At what biaxial strain in the (001) plane does the band gap of Sr2CaF6 (Immm) come to 9.98 eV, within 0.01 eV? This is settled by calculations with VASP 6.6.1 using r2SCAN0. Before these calculations, all structures were relaxed using PBEsol. Only the settings 0, +1.2, +2.4 and +3.6 % are accessible to the calculations, which restricts the comparison to these points.

The first run, at +1.2 %, gives 10.20 eV. The result exceeds the target, but one run alone does not reveal which way to move, so a further calculation at +3.6 % follows and gives 9.98 eV. Since this meets the target of 9.98 eV within the tolerance, the search ended here, having required two runs in all.